### Which of the films with (100) faces has the desired ionisation energy?

Our goal is an ionisation energy of 5.44 eV, within 0.10 eV, and the candidates are 10 films with (100) faces. Each is calculated separately with PBEsol using the unnamed plane-wave code.

Before the search begins, it helps to recall the band gap of each candidate, which earlier calculations have already provided. These values are given in the following table.

| candidate | crystal structure | film | band gap (eV) |
|---|---|---|---|
| BiVO4(100) | P4/nbm | 5.6 Å | 2.4 |
| TiCrO4(100) | Pmn2_1 | 5.8 Å | 0.2 |
| Li2MgZrO4(100) | I-4m2 | 10.5 Å | 3.1 |
| CdHg2Se2S(100) | Cmc2_1 | 12.8 Å | 0.8 |
| MgSn2Pb2Se5(100) | Imm2 | 8.3 Å | 0.8 |
| Sr3SiO(100) | Pnma | 7.1 Å | 0.2 |
| MgGeN2(100) | Pna2_1 | 8.3 Å | 1.4 |
| ZnCd4Te4Se(100) | I-4m2 | 4.5 Å | 1.8 |
| WO3(100) | P4/ncc | 5.2 Å | 2.7 |
| PbClF(100) | P4/nmm | 10.2 Å | 3.4 |

The choice of candidates is guided by what earlier results show for films with (100) faces, namely that those with a larger band gap mostly have a higher ionisation energy.

Our first calculation is for Sr3SiO(100), and it returns an ionisation energy of 1.97 eV. Since the value lies below the target, we turn to a crystal with a larger band gap, namely WO3(100) with 2.7 eV, and obtain 8.35 eV. A linear estimate from the last two results places the target at a band gap of roughly 1.6 eV. Among those left, ZnCd4Te4Se(100), with 1.8 eV, is nearest, and its result is 5.35 eV. With that, the search is over, since this crystal matches the target within the tolerance after three runs.